Here we search 8 crystals that contain lithium for one whose minimum direct gap comes to 2.21 eV within 0.10 eV. Calculations with HSE06 in VASP 6.6.1 are run for one candidate at a time. The structures themselves come from an earlier relaxation with PBE, not from the method used for the properties.

Here are the candidates with their mean atomic mass, which is known in advance.

| candidate | mean atomic mass (u) |
|---|---|
| RbLi2H3 (P-3m1) | 17.1 |
| Li3CuO3 (P4_2/mnm) | 18.9 |
| LiPSe2 (Cm) | 49.0 |
| NaLiTe2 (P6_3/mmc) | 71.3 |
| Li2PbTeO6 (R3) | 44.5 |
| LiAlTe2 (I-42d) | 72.3 |
| LiH2ClO (Cmcm) | 12.1 |
| Li3Bi (P6_3/mmc) | 57.4 |

Among crystals that contain lithium, earlier results show that the minimum direct gap is mostly smaller when the mean atomic mass is higher. This guided which candidate we tried.

We begin the search with LiH2ClO and obtain a minimum direct gap of 6.82 eV. The result is above the target. Following the rule of thumb, we turn to a higher mean atomic mass and try NaLiTe2 (71.3 u), which gives 0.62 eV. Drawing a straight line through the last two results, we expect the target near a mean atomic mass of 56.1 u. The closest remaining candidate is Li3Bi (57.4 u), which yields 1.37 eV. A linear estimate from the last two results points to a mean atomic mass of roughly 41.8 u. Among the crystals not yet calculated, Li2PbTeO6 is nearest at 44.5 u, and we obtain 2.23 eV. This is the crystal we were looking for, so the search ends here after four runs.